At which share of N replaced by C does the lattice parameter a of ZrN (NiAs type) reach 3.1522 Å, within 0.0090 Å? We answer this with PBEsol calculations in GPAW. Keep in mind that runs can be done at 0, 33.3, 66.7, 83.3 and 100 % and nowhere in between.

A first run at 83.3 % gives 3.2809 Å. This is above the target, but one point does not give a direction. A second run at 66.7 % gives 3.2390 Å. Draw a straight line through the last two results: it hits the target near 32 %. The nearest setting we can use is 33.3 %, and it gives 3.1884 Å. A linear estimate from the last two runs points to about 9 %, so we run at 0 %, the closest setting, and get 3.1570 Å. This is within the tolerance, so the search stops here.